**Dependence of the lattice parameter c of CaCd2C3N6 (C2/m) on share of N replaced by O**

We determine the share of N replaced by O at which the lattice parameter c of CaCd2C3N6 (C2/m) reaches 5.4088 Å, within 0.0090 Å, using r2SCAN calculations in VASP 6.6.1. Calculations are available only at 0, 5.56, 8.33 and 16.67 %.

At 5.56 %, the first calculation yields 5.3694 Å. A single run leaves the direction open, and the value is below the target. We therefore calculate at 16.67 % as well and obtain 5.4292 Å. Since the results at 5.56 % and 16.67 % bracket the target, we run at 8.33 %, between the two, and obtain 5.3843 Å. Between 8.33 % and 16.67 %, two adjacent settings, the result passes through 5.4088 Å without either run falling within the tolerance. The search thus ends without a match. The nearest result, 5.4292 Å, belongs to 16.67 %, and interpolation places the target at about 12.9 %.

For reference, the table gives all runs in the sequence in which they were performed.

```
share replaced (%)	c (Å)
5.56	5.3694
16.67	5.4292
8.33	5.3843
```